Our target is a maximum gap near the Fermi level of 0.31 eV, within 0.05 eV, among 12 point defects in crystals that contain sulfur. The maximum gap near the Fermi level is calculated one crystal at a time with LDA in VASP 6.6.1. From earlier calculations we already know the change in volume per atom of each candidate:

\begin{tabular}{lrrr}
\hline
candidate & crystal structure & defect & change in volume (\%) \\
\hline
Cd8Se3S5 & Pm & Ga-doped, cell of 32 atoms & -0.223 \\
Zn4CdSe2S3 & R3m & Br-doped, cell of 30 atoms & 2.318 \\
ZnCd3S4 & P-43m & In-doped, cell of 32 atoms & 1.208 \\
Cd4Se3S & Cm & 16.7\% As & -0.449 \\
MgZn4S5 & R3m & 5\% I & 2.514 \\
Zn2SeS & P3m1 & 12.5\% P & -0.014 \\
Al2CdS4 & I-4 & Mg-doped, cell of 35 atoms & 0.170 \\
MgSnSeS & R3m & Ag-doped, cell of 28 atoms & -0.967 \\
Zn4SeS3 & P3m1 & P-doped, cell of 32 atoms & -0.046 \\
In2S3 & R-3c & 12.5\% Cd & 0.112 \\
HfSeS & P3m1 & P-doped, +1.5\% biaxial strain in the (0001) plane, cell of 27 atoms & -1.619 \\
MgZn2S3 & P3m1 & Sn-doped, +1\% biaxial strain in the (0001) plane, cell of 24 atoms & 3.197 \\
\hline
\end{tabular}

We can use a trend from earlier results. For point defects in crystals that contain sulfur, the maximum gap near the Fermi level is mostly larger where the change in volume per atom is larger. First up is In2S3 with 12.5% Cd, with a maximum gap near the Fermi level of 0.63 eV. That is too high, so next we take a crystal with a smaller change in volume per atom: Cd4Se3S with 16.7% As, whose change in volume per atom is -0.449 %. It gives 0.33 eV. This crystal meets the target, and we stop after two runs.